Finding a crystal with a set minimum direct gap among crystals of three elements

This search runs through 11 crystals of three elements one by one. It stops at a minimum direct gap of 2.7 eV, within 0.1 eV. All calculations use LDA in ABINIT 10.8.3.

Earlier calculations give the volume per atom of each candidate:

| candidate | structure | volume per atom (Å³) |
|---|---|---|
| LiZnP | half-Heusler | 14.6 |
| NbInPt | half-Heusler | 19.4 |
| B3Sb2As | P3m1 | 16.0 |
| Ta2PbO6 | P-31m | 13.8 |
| MgZnTe2 | R3m | 29.5 |
| AlInO3 | R3c | 9.8 |
| ScGa5N6 | P3m1 | 11.5 |
| Ga4As3P | P-43m | 21.3 |
| CaPbF6 | Fm-3m | 19.1 |
| HgPbO2 | R-3m | 19.5 |
| TaAlPt | half-Heusler | 17.7 |

The choice is guided by earlier results for crystals of three elements. There, a larger volume per atom usually means a smaller minimum direct gap.

The search starts with MgZnTe2. The result is 1.3 eV. Too low. Ga4As3P, with a smaller volume per atom of 21.3 Å³, comes next. It yields 0.8 eV. Against expectation, Ga4As3P moved the result away from the target. The volume per atom does not explain everything. Since the result falls short of the target, the next candidate is chosen with a smaller volume per atom. This is ScGa5N6, with a volume per atom of 11.5 Å³, and its calculation yields 2.3 eV. The result is too low. Next is AlInO3, with a smaller volume per atom (9.8 Å³). It gives 2.7 eV. AlInO3 gives 2.7 eV. This meets the target, after four runs.